Which of 11 crystals of space group R3m has a mean nearest-neighbour distance of 2.086 Å, within 0.020 Å? The mean nearest-neighbour distance is calculated with SevenNet-l3i5 in SevenNet 0.13.0, one candidate at a time.

For all candidates, the mean atomic mass is known in advance. The values are as follows.

```
candidate  mean atomic mass (u)
Al2GaB2N5                  21.5
Y3GaInN5                   52.1
Li3SbTe3S                  69.7
MgPbTeSe                  109.5
Ga2AsP                     61.3
CdHgO2                     86.2
Ga4As3P                    66.8
ZnS                        48.7
YAlGa2N4                   38.9
CoCu2Ag                    73.5
Tl3AsS3                   112.0
```

For crystals of space group R3m, earlier results indicate that the mean nearest-neighbour distance is mostly larger where the mean atomic mass is higher. This serves as a guide.

The first candidate is CoCu2Ag. Its mean nearest-neighbour distance comes out as 2.565 Å.

This is too high, so a crystal with a lower mean atomic mass is next: YAlGa2N4, with 38.9 u. It gives 2.152 Å.

The value lies above the target. Next comes Al2GaB2N5, which has a lower mean atomic mass, namely 21.5 u, and gives 1.709 Å.

The search yields no result. By the rule of the search and the values obtained so far, the required mean atomic mass is between 21.5 u and 38.9 u. The candidates not yet tried all fall outside this range. The closest value, 2.152 Å, belongs to YAlGa2N4.